# Finding the pressure that gives BaSrSeO (P4/mmm) a target density

The density of BaSrSeO (P4/mmm) depends on the pressure. Which pressure gives 5.218 g/cm³, within 0.020 g/cm³? MS2 calculations in VASP are used to find out. Runs are available only at 0, 2, 4 and 6 GPa.

Starting at 0 GPa gives 4.880 g/cm³. Current value: too low. It is known that pressure raises the density. That points to 4 GPa, which gives 5.225 g/cm³. This is within the tolerance. The search ends.